Target: a mean nearest-neighbour distance of 1.7944 Å (within 0.0010 Å) for Si3GeO8 (P2/m). The biaxial strain in the (001) plane is varied and each setting is calculated with PBE in VASP. Calculations are available only at -1, 0, +1 and +2 %.

The search begins at +1 % with a result of 1.8118 Å.
So far the value is too high. It is known that stretching a crystal usually moves its atoms apart. Accordingly 0 % is tried next and yields 1.8029 Å.
Drawing a straight line through the last two runs puts the target near -1.0 %. The closest available setting is -1 %, which gives 1.7945 Å.
This meets the target: at -1 % the result is 1.7945 Å, after three runs.